### Locating a prescribed minimum direct gap within crystals that contain oxygen

Among 15 crystals that contain oxygen, the search looks for a minimum direct gap of 6.0 eV, allowing 0.1 eV. Each candidate is calculated separately with BLYP in Quantum ESPRESSO. Before these calculations, all structures had been relaxed with r2SCAN. The following table gives the mean atomic mass of each candidate, known before the search.

| candidate | mean atomic mass (u) |
|---|---|
| B2O3 (Cmc2_1) | 13.92 |
| Sr2ScTaO6 (P4/mmm) | 49.71 |
| ZrTiPb2O6 (P4mm) | 64.95 |
| ScTaPb2O6 (P4/mmm) | 73.63 |
| LaTaO4 (P2/c) | 63.98 |
| YNbO4 (Cmmm) | 40.97 |
| NaNbO3 (R-3) | 32.78 |
| SiO2 (P6_222) | 20.03 |
| Ba3WO6 (R-3) | 69.18 |
| ZrHfTi2O8 (Cm) | 41.12 |
| PbSb2O6 (P-31m) | 60.75 |
| Na2CaSiO4 (I-42m) | 22.27 |
| HfO2 (P2_1/c) | 70.16 |
| CsReO4 (I4_1/amd) | 63.85 |
| Sc3GaO6 (R3) | 30.06 |

Previous results on crystals that contain oxygen indicate that the minimum direct gap is mostly smaller when the mean atomic mass is higher. This trend directs the search. The search starts with Ba3WO6, which gives 3.1 eV. This is too low, so the next candidate has a lower mean atomic mass: YNbO4, with 40.97 u. It gives 2.5 eV. With YNbO4, the value moved away from the target instead of toward it. The mean atomic mass is only a rough guide. The search proceeds. Since the value is below the target, the search moves to a lower mean atomic mass. B2O3, at 13.92 u, yields 9.1 eV. A straight line through the two latest results gives a mean atomic mass of about 26.63 u. Sc3GaO6 comes nearest with 30.06 u, and its result is 4.4 eV. The last two results define a straight line that reaches the target at a mean atomic mass of about 24.57 u. The next candidate, Na2CaSiO4 (22.27 u), gives 4.7 eV. Too low. A crystal with a lower mean atomic mass is chosen, SiO2 (20.03 u), and gives 5.9 eV. The crystal meets the criterion, so no further candidate is needed. Total: six runs.